Finding the pressure that gives In4SbAsP2 (P-4m2) a chosen lattice parameter a

We want to find the pressure at which In4SbAsP2 (P-4m2) has a lattice parameter a of 4.182 Å, give or take 0.007 Å. To find it, we run PBEsol calculations in GPAW 26.7.0. The available settings are limited to 0, 2, 4, 6 and 8 GPa.

Starting at 0 GPa, the result is 4.299 Å. Our current value is too high, and pressure usually shortens the lattice parameters. The search therefore moves to 4 GPa, which gives 4.215 Å. Drawing a straight line through the last two results, we expect the target near 5.6 GPa. We take the closest available setting, 6 GPa, and get 4.181 Å. The result falls within the tolerance, so the search is finished after three runs.